Here the strain along [001] under uniaxial stress serves as the setting to be tuned. The goal is a band gap of 0.770 eV for Al3InSbP3 (Pmm2), within 0.007 eV, as calculated with PBEsol in VASP 6.6.1. Each calculation must use one of the settings -1, 0, +1 and +2 %. Settings outside this list are not available.

The first run, at 0 %, gives 0.816 eV.
Since the value is too high and one run gives no direction, the next run is at -1 %. It yields 0.860 eV.
A linear estimate from the last two results points to about +1.0 %. The run at +1 %, the closest available setting, gives 0.768 eV.
This result lies within the tolerance, so the search ends here.